Among 13 crystals of space group Amm2, we look for one with a minimum direct gap of 0.663 eV, within 0.060 eV. The minimum direct gap is calculated with rev-vdW-DF2 in Quantum ESPRESSO 7.5 for one candidate after another.

Earlier calculations have already provided the formation energy for all candidates. They are collected in the following table.

```
candidate   formation energy (eV/atom)
SnPbTeS                        -0.3694
SnPbSeS                        -0.5248
AlBAsN                         -0.5446
ScNbF8                         -3.4444
KInBrCl                        -1.4543
InAgBrCl                       -0.6744
InBAsN                         -0.0775
MoSiH4N2                        0.0569
MgPb5Se2S4                     -0.6522
GaBAsN                         -0.2391
BSbN2                          -0.2731
Pb2AsI                         -0.1982
Al3B3AsN5                      -0.5458
```

To choose the next candidate, we use a trend seen in earlier results for crystals of space group Amm2: where the formation energy is higher, the minimum direct gap is mostly smaller.

We begin with SnPbTeS, for which the calculation gives 0.601 eV. This is too low, so we turn to a crystal with a lower formation energy: SnPbSeS, whose formation energy is -0.5248 eV/atom. It gives 0.676 eV. This is the crystal we were looking for, and the search ends here after two runs.